Which of 12 crystals that contain silicon has a minimum direct gap of 2.2 eV, within 0.2 eV? Candidates are calculated one at a time with LDA in SIESTA. The following table gives the formation energy of every candidate. These values come from earlier calculations.

```
candidate,formation energy (eV/atom)
SiO2 (C222_1),-2.9884
Si5Ge (P3m1),0.0066
HfSiGe2O8 (Cmm2),-2.6503
SiGe (P-6m2),0.0210
HfNiSi (half-Heusler),-0.8929
SiSnC2 (R3m),0.4312
Si14GeSn (P-42m),0.0372
MgSiO3 (Pbcn),-3.1711
TiSiO4 (I4_1md),-3.3484
AlSiS (R-3m),-0.6540
SiO2 (P4_12_12),-3.0237
Mg2SiGeO6 (R3),-2.9118
```

Earlier results for crystals that contain silicon show that those with a higher formation energy mostly have a smaller minimum direct gap. This was used to guide the choice.

The first candidate is MgSiO3, with a minimum direct gap of 4.8 eV. The result is too high, so a crystal with a higher formation energy is chosen next: HfNiSi, with -0.8929 eV/atom. It gives 1.1 eV. Since the value is too low, the next candidate should have a lower formation energy. HfSiGe2O8 (-2.6503 eV/atom) is chosen and gives 2.1 eV. This is the crystal being searched for, and the search ends after three runs.